Target: a longitudinal speed of sound of 5.03 km/s, within 0.10 km/s, among 10 crystals of space group Pnma. Each candidate is calculated in turn with PET-OMat-S in UPET. Earlier calculations give the volume per atom for every candidate, as listed below.

```
candidate  volume per atom (Å³)
ZnSbS                      26.2
ZnBiS                      27.7
ZnAsS                      22.7
NiAgP                      14.1
PtSi                       15.3
NiGe                       13.6
AgPSe                      23.4
LiNiP                      12.4
Li2S                       14.4
CuPSe                      19.8
```

Guided by earlier results for crystals of space group Pnma, where a larger volume per atom mostly came with a lower longitudinal speed of sound, the search picks candidates accordingly.

First up is LiNiP, at 6.41 km/s. Too high. Moving to a larger volume per atom, the next candidate is CuPSe (19.8 Å³), which gives 4.69 km/s. With the result too low, the search moves to PtSi, whose volume per atom is 15.3 Å³, a smaller value. It yields 4.62 km/s. Against expectation, PtSi lands further from the target. Volume per atom alone does not decide the outcome, and the search goes on. With the result too low, the search moves to NiGe, whose volume per atom is 13.6 Å³, a smaller value. It yields 5.01 km/s. Since this crystal fits, the search stops after four runs.